### Screening sheets that contain hafnium for a wanted value of ionisation energy

I search 15 sheets that contain hafnium for an ionisation energy of 5.9 eV, allowing 0.1 eV. One candidate at a time, I compute the ionisation energy with PBEsol in VASP 6.6.1. The table below shows the band gap for every candidate, taken from earlier calculations.

```
candidate   band gap (eV)
ZrHf2PtS8             0.8
HfSnO4                2.8
Hf2SnS6               1.0
HfSe3                 0.2
ZrHf3Se8              0.4
ZrHf4SnS12            0.7
HfPtSe4               0.2
Zr2HfS6               1.0
HfMoSnS6              0.2
Hf4TeSe3S4            0.3
HfSn3Se4S4            0.3
Hf4SeS7               0.9
Hf2SnSe3S3            0.4
HfPtS4                0.8
HfSn3Se3S5            0.4
```

I choose using a trend from earlier results for sheets that contain hafnium: where the band gap is larger, the ionisation energy is mostly higher as well.

First I calculate HfPtSe4: 5.1 eV.

The result is below the target. Next I try Hf4SeS7, whose band gap is larger (0.9 eV), and obtain 6.1 eV.

Too high. I move to a smaller band gap and choose ZrHf4SnS12 (0.7 eV), which gives 6.4 eV.

With ZrHf4SnS12 I went further from the target, contrary to the rule of thumb. The band gap alone does not decide the matter, and I go on. To bring the value down I need a smaller band gap, so I calculate Hf4TeSe3S4 (0.3 eV) and find 5.3 eV.

Since that falls short, I pick Hf2SnSe3S3, with the larger band gap of 0.4 eV. Its result is 5.9 eV.

With this I have found the crystal for the target of 5.9 eV after five runs.